Finding a target longitudinal speed of sound for Li3P (P6_3/mmc) by varying the biaxial strain in the (11-20) plane

Using PBEsol in Quantum ESPRESSO 7.5, we calculate the longitudinal speed of sound of Li3P (P6_3/mmc) at several settings of the biaxial strain in the (11-20) plane, looking for the one that gives 7.70 km/s within 0.02 km/s. Runs are available at -1, 0, +1 and +2 % and at no other settings.

Our starting point is +2 %, which gives 7.41 km/s.
The value from the first run, made at the end of the range, is too low. The remaining settings all lie on one side, so +1 % comes next. It yields 7.55 km/s.
From a linear estimate through the last two runs we get about −0.1 %, so we run at the nearest available setting, 0 %. It gives 7.69 km/s.
That result is close enough to 7.70 km/s, and we can stop.

Below is the full list of runs from the steps above, kept in the order in which they were made.

```
strain (%),longitudinal speed of sound (km/s)
2,7.41
1,7.55
0,7.69
```